Which of 12 crystals that contain titanium has a formation energy of -3.2568 eV/atom, within 0.1000 eV/atom? The formation energy is calculated for one candidate at a time with PBEsol in Quantum ESPRESSO.

Earlier calculations provide these values of the mean nearest-neighbour distance:

<table>
<tr><th>candidate</th><th>structure</th><th>mean nearest-neighbour distance (Å)</th></tr>
<tr><td>TiN</td><td>NiAs type</td><td>2.1037</td></tr>
<tr><td>ZrTiSiGe</td><td>Pm</td><td>2.5729</td></tr>
<tr><td>TiTa</td><td>Pmm2</td><td>2.6932</td></tr>
<tr><td>BaTiIr6Si4</td><td>P6/mmm</td><td>2.5346</td></tr>
<tr><td>Ti2CN</td><td>C2/m</td><td>2.1181</td></tr>
<tr><td>HfTi3O8</td><td>Cm</td><td>1.8759</td></tr>
<tr><td>Hf2TiO6</td><td>I4/mmm</td><td>2.1384</td></tr>
<tr><td>TiTa2NbC4</td><td>Cm</td><td>2.1870</td></tr>
<tr><td>HfTiN2</td><td>Pmmn</td><td>2.1495</td></tr>
<tr><td>Ti2VWO8</td><td>Pmmm</td><td>1.9406</td></tr>
<tr><td>TiW4</td><td>Fmmm</td><td>2.7213</td></tr>
<tr><td>TiNb</td><td>I4_1/amd</td><td>2.8027</td></tr>
</table>

The choice is guided by earlier results for crystals that contain titanium. In these, a larger mean nearest-neighbour distance mostly comes with a higher formation energy.

TiW4 is calculated first. It gives -0.0355 eV/atom. Too high. HfTi3O8 is chosen next for its smaller mean nearest-neighbour distance of 1.8759 Å. The result is -3.2527 eV/atom. The search ends with this crystal, after two runs. Its result is within the tolerance.